Problem: at which strain along [100] under uniaxial stress does the band gap of Bi3SbTe6 (Pm) reach 0.347 eV, to within 0.007 eV? We answer this with optB88-vdW calculations in CP2K. Before the calculations, all structures were relaxed with a different method, r2SCAN+D3(BJ). Keep in mind that calculations are available only at -2.4, -1.2, 0, +1.2 and +2.4 %, so the answer has to be one of these settings.

At 0 %, the first calculation yields 0.391 eV. The value is above the target. With only one point we cannot yet tell the direction, so we try −2.4 %, which gives 0.417 eV. The last step went the wrong way, so we try +1.2 %, on the other side. This gives 0.345 eV. That is close enough to the target of 0.347 eV, and the search ends after three runs.